The search looks among 12 crystals of space group P4/mmm for one with a density of 9.4 g/cm³, within 0.2 g/cm³. Candidates are calculated one by one with PBE in VASP 6.6.1. Below, each candidate is listed with its known mean atomic mass.

```
candidate,mean atomic mass (u)
AgPtRu4,118
TaNbSi2,83
CdPd5As,103
KYSn2O6,46
NbAlSn2O6,45
Rb2CaSnBr6,81
PrAlSO2,46
LuYGa2O6,50
CrAlNi6,54
Ba2MnNiO6,48
AlTl3,160
Fe4Co3Ni,57
```

Earlier results for crystals of space group P4/mmm show that those with a higher mean atomic mass mostly have a higher density. This trend guided the choice of candidates.

The search starts with Rb2CaSnBr6, which gives 3.4 g/cm³. Too low, so the search moves to a higher mean atomic mass. AlTl3, with 160 u, gives 9.5 g/cm³. This is the crystal sought. The search took two runs.